Finding the biaxial strain in the (110) plane that gives ZnSe (zinc blende) a set density

The biaxial strain in the (110) plane is sought at which the density of ZnSe (zinc blende) comes to 5.50 g/cm³ (tolerance 0.01 g/cm³). Method: PBEsol in VASP. Runs are possible only at -2.25, -1.5, -0.75 and 0 %.

First, at 0 %, the result is 5.35 g/cm³. Because stretching a crystal usually lowers its density, a value that is too low calls for -1.5 %. Result: 5.45 g/cm³. A straight line through the last two runs reaches the target near -2.25 %. The nearest available setting, -2.25 %, gives 5.50 g/cm³. This lies within the tolerance. Done after three runs.